**Setting the mean nearest-neighbour distance of TiNb2VS8 (Cm) through the biaxial strain in the (001) plane**

The question here is at which biaxial strain in the (001) plane the mean nearest-neighbour distance of TiNb2VS8 (Cm) reaches 2.313 Å, within 0.001 Å. I answered it with PBEsol calculations in the unnamed code. Keep in mind that we can run it at 0, +1, +2 and +3 %, and at no other setting.

The first setting tried was 0 %, and it gave 2.309 Å. The value so far is too low. Since stretching a crystal usually moves its atoms apart, the next setting belongs on the side that corrects this, so I tried +2 %, which gives 2.325 Å. Between 0 % and +2 % the result passes the target, so +1 % was next. It came out at 2.316 Å. So no available setting works here. The results for the neighbouring settings 0 % and +1 % bracket 2.313 Å, but both miss the tolerance. +1 % is the closer one, giving 2.316 Å. If we join the two results with a straight line, it reaches 2.313 Å at about +0.6 %.

For reference, this is the full list of runs, in the same order as they were carried out.

\begin{tabular}{lr}
\hline
strain (\%) & mean nearest-neighbour distance (Å) \\
\hline
0 & 2.309 \\
2 & 2.325 \\
1 & 2.316 \\
\hline
\end{tabular}